A screen of crystals that contain potassium for a given bulk modulus

We look for a bulk modulus of 146 GPa, within 6 GPa, among 13 crystals that contain potassium. Each candidate is calculated separately. The method is SevenNet-0, the program SevenNet. For each candidate, earlier calculations provide the volume per atom. The following table collects them.

| candidate | structure | volume per atom (Å³) |
|---|---|---|
| KSrTi2O6 | P4/mmm | 12.344 |
| KAlTe2 | P3m1 | 39.676 |
| K2ZrZnSe4 | F-43m | 43.699 |
| Cs3KP2O6F2 | Pmn2_1 | 20.773 |
| KBiO2 | R-3m | 18.028 |
| KNaNbSbO6 | F-43m | 12.954 |
| KLaHf2O6 | P4/mmm | 14.046 |
| K2NbSbO6 | P4/mmm | 13.268 |
| K2NiAgF6 | Fm-3m | 15.167 |
| KLaHf2O6 | Pmm2 | 14.118 |
| KZr2AlO6 | Amm2 | 19.023 |
| K2Al2TeSO2 | Pmm2 | 22.822 |
| KLaC2O6 | Pmn2_1 | 14.334 |

For crystals that contain potassium, earlier results link volume per atom and bulk modulus. Where the volume per atom is larger, the bulk modulus is mostly lower. This helps us pick candidates. We start with KBiO2. The result is 57 GPa. Too low. We need a smaller volume per atom, so we take KSrTi2O6 (12.344 Å³). It gives 160 GPa. Linear estimate puts the volume per atom at about 13.117 Å³, so K2NbSbO6 (13.268 Å³) is next. It gives 158 GPa. The value is above the target. Next comes KLaC2O6, whose volume per atom is larger at 14.334 Å³. The result is 41 GPa. This lies below the target. So we move to a smaller volume per atom. KLaHf2O6 (P4/mmm) has 14.046 Å³ and gives 168 GPa. Too high. We need a larger volume per atom, so we take KLaHf2O6 (Pmm2) (14.118 Å³). It gives 144 GPa. This crystal meets the target of 146 GPa. The search ends after six runs.